Finding the right biaxial strain in the plane normal to [110] for a chosen pressure in C (diamond)

The goal is a pressure of 28.3 GPa for C (diamond), give or take 2.0 GPa. The question is what biaxial strain in the plane normal to [110] gets there. We use r2SCAN calculations in the unnamed plane-wave code to find out. Runs were possible at a fixed set of settings only. These were -3, +0.21, +1.45 and +2.46 %.

The search begins at +2.46 %, with a result of -18.7 GPa.
It is known that stretching a crystal lowers the pressure in it. With the value too low, the search turns to +0.21 %. The result there is -1.8 GPa.
A straight line through the last two runs hits the target at about -3.8 %. The nearest available setting is -3 %. It gives 28.6 GPa.
The target is reached, and the search ends after three runs.